### Matching a wanted density within crystals of three elements

Among 9 crystals of three elements, we seek one whose density equals 5.5 g/cm³ within 0.1 g/cm³, evaluating the candidates one after another with PBE in the unnamed code. The mean atomic mass is already known for every candidate and is listed in the table below.

| candidate | structure | mean atomic mass (u) |
|---|---|---|
| SiGe3O8 | C2/m | 31.16 |
| Be3B2Se | P6/mmm | 21.27 |
| Ta2Si2Ge | P-6m2 | 98.14 |
| Nb2PtSe5 | P3m1 | 96.97 |
| Ti2InB2 | P-6m2 | 46.43 |
| Ge2Sb3Se | I4/mmm | 98.25 |
| Pt2SnSe3 | P6mm | 124.30 |
| TaAgS2 | P-3m1 | 88.23 |
| Sn3PbO4 | I4mm | 78.42 |

Previous results for crystals of three elements suggest that their density mostly rises with the mean atomic mass, being higher where the mean atomic mass is higher. This relation guided which candidates were tried.

The search starts with Pt2SnSe3, for which the density is 8.4 g/cm³. The result is above the target, so Sn3PbO4, with a lower mean atomic mass of 78.42 u, is calculated next and gives 6.7 g/cm³. A linear estimate from the last two results places the target near a mean atomic mass of 46.03 u, so we take Ti2InB2, the closest remaining candidate at 46.43 u, which yields 5.9 g/cm³. The straight line through the last two points reaches the target at a mean atomic mass near 30.43 u, and SiGe3O8, whose mean atomic mass of 31.16 u is closest among those left, yields 5.6 g/cm³. Its value matches the target of 5.5 g/cm³ within the tolerance, so this crystal is the one the search was looking for.